**Search among crystals of two elements for a target volume per atom**

The question was which of 10 crystals of two elements had a volume per atom of 17.7 Å³, within 0.9 Å³. It was answered by BLYP+D3(BJ) calculations in VASP, one candidate after another.

The table below gives the known mean atomic mass of each candidate.

| candidate | mean atomic mass (u) |
|---|---|
| MoS2 (R3m) | 53.4 |
| PbS (WC type) | 119.6 |
| VH (rock salt) | 26.0 |
| HfH3 (I4/mmm) | 45.4 |
| PbTe (CsCl type) | 167.4 |
| CdSe (wurtzite) | 95.7 |
| Bi2Se3 (R-3m) | 131.0 |
| CuO (NiAs type) | 39.8 |
| BaO2 (I4/mmm) | 56.4 |
| CuO (wurtzite) | 39.8 |

In earlier results for crystals of two elements, those with a higher mean atomic mass mostly also had a larger volume per atom, and this trend guided the search. The search began with PbTe, whose volume per atom came out as 33.9 Å³. To bring the value down, a lower mean atomic mass was needed. CdSe, with a mean atomic mass of 95.7 u, came next and gave 28.9 Å³. Since the value was too high, CuO (NiAs type) was calculated next, as its mean atomic mass of 39.8 u was lower. The result was 9.5 Å³. The straight line through the two latest results met the target at a mean atomic mass of about 63.4 u, and BaO2, at 56.4 u, was the nearest candidate left. It gave 17.2 Å³. This crystal satisfied the target within the tolerance, and no further candidates were checked.